A crystal with a shear modulus of 22 GPa, within 1 GPa, was sought among 9 crystals that contain selenium. The shear modulus was calculated for one candidate after another with PBEsol in the unnamed plane-wave code. From earlier calculations, the following values of volume per atom are available for the candidates:

| candidate | structure | volume per atom (Å³) |
|---|---|---|
| BeCdHgSe3 | P3m1 | 24.4 |
| Ge2SeS | P4/mmm | 20.3 |
| InCuSe2 | Ima2 | 24.0 |
| Cu2HgSiTeSeS2 | Cm | 21.6 |
| LaNbSe4 | C2/c | 25.7 |
| HfTi3Se8 | P1 | 20.7 |
| CaSeO4 | Cmcm | 13.9 |
| Y4Cu4Se3SO4 | I4mm | 15.5 |
| Zn4BeSe5 | I-4 | 21.1 |

Among crystals that contain selenium, earlier results indicate that the shear modulus is mostly lower where the volume per atom is larger. This served as a guide in the search.

A value of 25 GPa was obtained for Cu2HgSiTeSeS2, the first candidate. The result exceeded the target, and InCuSe2, whose volume per atom was 24.0 Å³, was chosen for its larger volume per atom. It gave 21 GPa. This agrees with the target of 22 GPa within the tolerance, and the search was concluded with this crystal. In total, two runs were made.